Share of P replaced by N as a control on the density of Al3Ga2In3P8 (Cm)

Which share of P replaced by N gives Al3Ga2In3P8 (Cm) a density of 3.667 g/cm³, within 0.070 g/cm³, is the question here, and calculations with PET-OMat-S in UPET settle it. Runs are available at 0, 12.5, 62.5, 87.5 and 100 % and at no other settings.

At 100 %, the first calculation yields 5.479 g/cm³. With the first run at the edge of the range and its value too high, every remaining candidate lies on one side. The search turns to 87.5 % and obtains 5.197 g/cm³. The linear estimate from the last two runs points to about 20 %. We run the nearest available setting, 12.5 %, and obtain 3.874 g/cm³. A straight line through the last two runs reaches the target at about 1 %. The nearest available setting is 0 %, and it gives 3.701 g/cm³. This is within the tolerance of the target value, so the search ends.